CoGe (P2_13): finding the biaxial strain in the (001) plane that gives the wanted volume per atom

To find the biaxial strain in the (001) plane at which the volume per atom of CoGe (P2_13) comes to 11.60 Å³ (within 0.02 Å³), I ran PBEsol calculations in GPAW 26.7.0. Settings other than -3.6, -2.4, -1.2 and 0 % could not be run, so only those values are covered.

I began at -1.2 % and got 11.83 Å³. Given that stretching a crystal usually gives it more volume and that the result is too high, -2.4 % is next. That run returned 11.70 Å³. Based on a straight line through the previous two runs, about -3.3 % should do it. Running at -3.6 %, the nearest option, gives 11.59 Å³. That is within tolerance of the target, so the search stops here.

Here are all the runs described above, in the order I made them:

```
strain (%)  volume per atom (Å³)
-1.2                       11.83
-2.4                       11.70
-3.6                       11.59
```